**Among crystals that contain lead, a crystal with the right formation energy**

One of 10 crystals that contain lead is wanted with a formation energy of -0.4556 eV/atom, within 0.0600 eV/atom. Candidates are calculated one at a time with PBEsol, using VASP.

For every candidate, the mean nearest-neighbour distance is known from previous calculations, as the following table shows.

```json
[
  {"candidate": "SnPb5Se3S3", "structure": "Cm", "mean nearest-neighbour distance (Å)": 2.94},
  {"candidate": "Pb7Te3Se3S", "structure": "Cm", "mean nearest-neighbour distance (Å)": 3.03},
  {"candidate": "Pb5SeS4", "structure": "R-3m", "mean nearest-neighbour distance (Å)": 2.96},
  {"candidate": "Ba2Mg4PbSb3", "structure": "P-4m2", "mean nearest-neighbour distance (Å)": 3.03},
  {"candidate": "TiPb2O6", "structure": "C222", "mean nearest-neighbour distance (Å)": 1.91},
  {"candidate": "Co2PdPbO4", "structure": "P2/m", "mean nearest-neighbour distance (Å)": 1.97},
  {"candidate": "ZrSn2Pb3O9", "structure": "Cm", "mean nearest-neighbour distance (Å)": 2.11},
  {"candidate": "Zr2HfPb3O9", "structure": "Pm", "mean nearest-neighbour distance (Å)": 2.10},
  {"candidate": "CdPbS2O6", "structure": "Pm", "mean nearest-neighbour distance (Å)": 1.73},
  {"candidate": "HfCuPbO4", "structure": "I4mm", "mean nearest-neighbour distance (Å)": 2.07}
]
```

Past results for crystals that contain lead suggest that a larger mean nearest-neighbour distance mostly comes with a higher formation energy. The search leans on that tendency when picking candidates. The calculation begins with HfCuPbO4 and returns -1.9433 eV/atom. The value lies below the target. A larger mean nearest-neighbour distance is needed, and Pb7Te3Se3S, with 3.03 Å, gives -0.4470 eV/atom. That falls inside the tolerance, so this is the crystal the search set out to find.